Suppose we need the band gap of ZnS (P6_3mc) to be 2.301 eV, to within 0.010 eV. At which biaxial strain in the (11-20) plane does that happen? Calculations with vdW-DF-C09 in SIESTA 5.4.2 can tell us. You cannot pick any value you like here. Runs are possible at -0.8, 0, +0.8 and +1.6 %, and at no other settings.

Our first try is at 0 %, and it gives 2.260 eV. Too low so far. One run is not enough to tell the direction, so the next calculation is at +1.6 %, giving 2.051 eV.

The last step went the wrong way, so the next run is on the other side, at −0.8 %. It gives 2.297 eV. That is within the tolerance of the target, so the search is finished.